The aim was to find the strain along [001] under uniaxial stress at which the volume per atom of Al3Ga4InN8 (Cm) reached 11.88 Å³, within 0.01 Å³. This was answered with PBE calculations in VASP. Only the settings 0, +1, +2 and +3 % were available for the runs.

The first run, at 0 %, gave 11.82 Å³.

The next setting, +2 %, was chosen on the side indicated by the fact that stretching a crystal usually gives it more volume, as the value so far was too low. It gave 11.94 Å³.

The last two runs, joined by a straight line, met the target near +1.0 %. The next run used +1 %, as near as was available, and gave 11.88 Å³.

The value lay within the tolerance, which ended the search.